**The biaxial strain in the (001) plane at which Na2LiS3 (Amm2) attains a chosen density**

The aim here is to find the biaxial strain in the (001) plane at which Na2LiS3 (Amm2) has a density of 2.072 g/cm³ to within 0.006 g/cm³. We address this with PBEsol in GPAW. Runs are available at -2, -1, 0, +1 and +2 % and at no other settings.

The first run, at 0 %, gives 2.055 g/cm³.

The value so far is too low. Since stretching a crystal usually lowers its density, the next run moved to −2 %, which gave 2.114 g/cm³.

From a straight line through the last pair of results, the target should be reached near −0.6 %. The nearest setting available to us is −1 %, and it yields 2.084 g/cm³.

None of the settings gives a result within the tolerance. The target, 2.072 g/cm³, falls between the results for −1 % and 0 %, which sit next to each other in the list. Of these, −1 % comes closer, with 2.084 g/cm³, while a straight-line estimate between the two gives about −0.6 %.